Using Tersoff in LAMMPS, I search for the biaxial strain in the (001) plane that gives Si5C (P2/m) a density of 2.703 g/cm³, with a tolerance of 0.005 g/cm³. Runs are possible at -2.25, -1.5, -0.75 and 0 %, and at no settings outside this list.

I start at 0 %, which gives 2.615 g/cm³. The value so far is too low. Since stretching a crystal usually lowers its density, I moved to -1.5 %, which gave 2.675 g/cm³. The straight line through the last two results crosses the target at about -2.20 %. At the nearest setting, -2.25 %, I get 2.706 g/cm³. The value is within the tolerance, which completes the search in three runs.